### Setting the volume per atom of Ru5Si3 (Pbam) by varying the biaxial strain in the (001) plane

We search for the biaxial strain in the (001) plane at which the volume per atom of Ru5Si3 (Pbam) equals 13.36 Å³ within 0.02 Å³, using PET-OMat-S in UPET. Runs can only be done at -0.8, 0, +0.8 and +1.6 %. Nothing in between is available.

Starting at 0 %, the calculation returns 13.14 Å³. We know that stretching a crystal usually gives it more volume. With the value so far too low, the next setting to try is +0.8 %. It gives 13.25 Å³. From a linear estimate through the last two points, the target lies near +1.60 %. The closest available setting, +1.6 %, yields 13.37 Å³. This meets the tolerance, which ends the search after three runs.